We wish to know the strain along a shortest lattice vector under uniaxial stress at which the minimum direct gap of InSnBiTe4 (single layer) comes to 0.75 eV, give or take 0.01 eV. Calculations with PBEsol, carried out in VASP, will settle the question. The settings at which a run can be made are 0, +1, +2 and +3 %, and none besides.

At 0 % the calculation gives 0.64 eV.

With the first run made at a limit of the range and its value too low, settings on only one side are left for consideration. +2 % is selected next. The result is 0.70 eV.

From a linear estimate, about +3.7 % should hit the target. The closest available setting is +3 %, and its result is 0.74 eV.

This is within the tolerance, so the search stops here.

Below, the runs just described are set out in the order in which they were carried out.

| strain (%) | minimum direct gap (eV) |
|---|---|
| 0 | 0.64 |
| 2 | 0.70 |
| 3 | 0.74 |